### Finding the biaxial strain in the (100) plane that gives ScCrMo2 (P2/m) the wanted strain normal to the plane

At which biaxial strain in the (100) plane does the strain normal to the plane of ScCrMo2 (P2/m) reach 1.090 %, within 0.200 %? Calculations with PBEsol in VASP are used to find out. The accessible settings are limited to -2, -1, +1 and +2 %.

The first run, at +1 %, gives -1.115 %. It is established that a crystal that is stretched in a plane usually gets thinner across it. With the value so far too low, the search continues at -1 %. The result is 1.209 %. This is within the tolerance, and the search ends.